Calculations with PBEsol, run in GPAW, are used to find the biaxial strain in the (010) plane that gives Cs2Pb2IBr5 (Cmmm) a band gap of 1.40 eV within 0.01 eV. Only the settings -0.8, 0, +0.8 and +1.6 % are available for runs.

The first run, at +0.8 %, gives 1.43 eV. The value is too high, but a single run does not indicate the direction. A second run at -0.8 % gives 1.33 eV. A linear estimate through the two latest runs gives about +0.32 %. The run at the nearest setting, 0 %, yields 1.40 eV. This is within the tolerance, and the search ends here.